Our aim is a density of states near the Fermi level of 0.313 states/eV per atom for Ba2LuCu3O6 (P4/mmm), within 0.004 states/eV per atom, by choosing the biaxial strain in the (110) plane. We find the right setting through PBEsol calculations done with SIESTA 5.4.2. Before these calculations, the structures were relaxed with a different method, r2SCAN. For this question, results are available only for -2, -1, 0, +1 and +2 %.

We begin at 0 %, which gives 0.332 states/eV per atom.

That lies above the target. To see which direction helps, we add a run at +1 %, and obtain 0.355 states/eV per atom.

Fitting a straight line to the last two points, we expect the target at roughly -0.8 %. The closest available choice, -1 %, yields 0.311 states/eV per atom.

This is within the tolerance, so the search ends here.

The table below lists all the runs described above, in the order in which they were carried out.

| strain (%) | DOS within 0.4 eV of the Fermi level (states/eV per atom) |
|---|---|
| 0 | 0.332 |
| 1 | 0.355 |
| -1 | 0.311 |